## Worked example: which of the crystals of space group R-3m has the wanted c-axis phonon-limited resistivity at 300 K

Exercise: search 13 crystals of space group R-3m for a c-axis phonon-limited resistivity at 300 K of 26 μΩ cm. The tolerance is 1 μΩ cm. We calculate one candidate at a time with PBEsol in the unnamed code.

We already know the Drude plasma energy for every candidate from earlier calculations. They are collected in the following table.

```
candidate  Drude plasma energy (eV)
Sc2AsS                          5.0
InCuSn                          7.4
YHfN2                           6.4
NiRu                            7.6
Mg2Ni3B                         4.0
AgPt                            7.0
CuPt                            7.1
Ti2Mo3                          4.4
Hf2C                            4.1
Ti2AsC                          4.4
Nb2GaC                          4.9
Ta2Al3Ni                        3.5
AlNi                            6.4
```

Among crystals of space group R-3m, a higher Drude plasma energy mostly goes with a lower c-axis phonon-limited resistivity at 300 K. This is known from earlier results. It helps us choose the next candidate.

First we take Ti2AsC. Its c-axis phonon-limited resistivity at 300 K is 152 μΩ cm. That value is too high. A higher Drude plasma energy should help, so we try NiRu (7.6 eV). The result is 11 μΩ cm. The linear estimate gives a Drude plasma energy of 7.3 eV. The best match left is InCuSn, at 7.4 eV. The calculation gives 8 μΩ cm. For InCuSn, the value went the wrong way. So the Drude plasma energy does not fully determine the outcome. The search goes on. We are below the target. We therefore move to a lower Drude plasma energy. The candidate AgPt has 7.0 eV and gives 4 μΩ cm. With AgPt, the search took a step backwards. The Drude plasma energy is evidently not the only influence. We keep searching. We are below the target. We therefore move to a lower Drude plasma energy. The candidate YHfN2 has 6.4 eV and gives 10 μΩ cm. We draw a straight line through the last two results. It reaches the target near a Drude plasma energy of 4.8 eV. The closest candidate left is Nb2GaC (4.9 eV), which gives 26 μΩ cm. This lies within the tolerance. The search therefore stops at this crystal.